Question: at which strain along [001] under uniaxial stress does the uniaxial stress of Zn5Te3Se2 (I-4m2) reach -1.69 GPa, within 0.20 GPa? We answer it with calculations using Stillinger-Weber in LAMMPS 22 Jul 2025. The available settings are -3, -1.5, +1.5 and +3 %. There are no runs at any other setting.

The first run is at +1.5 % and gives 0.87 GPa. We know that more stretching needs more tensile stress. With the current value too high, that points to -1.5 %, and the run there gives -0.89 GPa. On a straight line through the last two results, the target sits at about -2.9 %. At -3 %, the nearest setting, we get -1.74 GPa. This lies within the tolerance of the target, and the search is done.